We want to find, among 8 crystals that contain silicon, a crystal whose maximum zone-centre phonon frequency without LO shift is 421.4 cm⁻¹, allowing 3.0 cm⁻¹. The maximum zone-centre phonon frequency without LO shift is calculated for one candidate after another with PET-MAD-S 1.6 in UPET. We already know the mean atomic mass of all candidates, as follows.

```
candidate,mean atomic mass (u)
LaYPt4Si4 (P4mm),112.0
ZrNb3Si4 (Pmm2),60.3
NbVMoSi6 (P2),45.4
SiGe5Sb8 (Pm),97.5
Si4GeSn3 (Cm),67.6
TiSi (rock salt),38.0
ZrTiSi2 (Pmm2),48.8
SiGeSn2 (P3m1),84.5
```

Among crystals that contain silicon, a higher mean atomic mass has mostly gone with a lower maximum zone-centre phonon frequency without LO shift in earlier results. We use this to decide which candidate to try.

For LaYPt4Si4, the first candidate, the maximum zone-centre phonon frequency without LO shift is 367.9 cm⁻¹. We are below the target, so we move to a lower mean atomic mass and take SiGeSn2 (84.5 u). The result is 336.0 cm⁻¹. SiGeSn2 did not behave as the rule of thumb predicts, since its result moved away from the target. So the mean atomic mass is not everything, and we continue. Since the value is too low, we pick a candidate with a lower mean atomic mass. That is TiSi, at 38.0 u, which yields 422.2 cm⁻¹. The search is complete after three runs, since this crystal meets the requirement.